The goal is a minimum direct gap of 2.7 eV, within 0.2 eV, found among 11 films with (001) faces. The minimum direct gap of each candidate is calculated in turn with PBEsol in the unnamed code.

For reference, the table below gives the mean nearest-neighbour distance of the candidates, taken from earlier calculations.

\begin{tabular}{lrrr}
\hline
candidate & crystal structure & film & mean nearest-neighbour distance (Å) \\
\hline
SnO2(001) & Pbcn & 10.5 Å & 2.0218 \\
ZrO2(001) & Pnma & 9.7 Å & 1.9899 \\
NaMgF3(001) & Pnma & 5.4 Å & 1.9981 \\
Mg5Zn2O7(001) & C2/m & 13.2 Å & 2.0453 \\
NbGaO4(001) & P2/c & 9.9 Å & 1.8849 \\
AlN(001) & rock salt & 16.2 Å & 2.0156 \\
LaAs2(001) & P2\_1/c & 10.2 Å & 2.6593 \\
NaMgAs(001) & P4/nmm & 14.2 Å & 2.8228 \\
BeO(001) & P4\_2/mnm & 12.1 Å & 1.5897 \\
Mg2PbSe3(001) & – & 9 Å, Mg at the surface & 2.8373 \\
Al2Ga2SiO8(001) & C2/m & 14.9 Å & 1.7834 \\
\hline
\end{tabular}

Among films with (001) faces, a larger mean nearest-neighbour distance has mostly gone with a smaller minimum direct gap in earlier results. That guides the choice here. First up is Mg2PbSe3(001), with a minimum direct gap of 0.7 eV. The value falls short, so we pick LaAs2(001), with a smaller mean nearest-neighbour distance of 2.6593 Å. Its result is 0.4 eV. Against the rule of thumb, LaAs2(001) ends up further from the target. The mean nearest-neighbour distance is not the only thing that matters here. Since the result is too low, we turn to Mg5Zn2O7(001), which has a smaller mean nearest-neighbour distance (2.0453 Å). It gives 2.7 eV. The search ends with Mg5Zn2O7(001), at 2.7 eV, after three runs.